The strain normal to the plane of TaN (I4_1md) depends on the biaxial strain in the (001) plane. We look for the biaxial strain in the (001) plane that gives 0.942 %, within 0.090 %. For this we run PBEsol calculations in Quantum ESPRESSO. The runs are limited to -2, -1, +1 and +2 %.

The first setting tried is +2 %. It yields −0.879 %. Our value is too low. It is known that a crystal that is stretched in a plane usually gets thinner across it. This points to −1 % as the next setting. With −1 %, the value is 0.465 %. By a straight line through the last two points, the target lies at about −2.1 %. We run at −2 %, the nearest setting. This gives 0.949 %. This result matches 0.942 % within the tolerance. So the search is complete.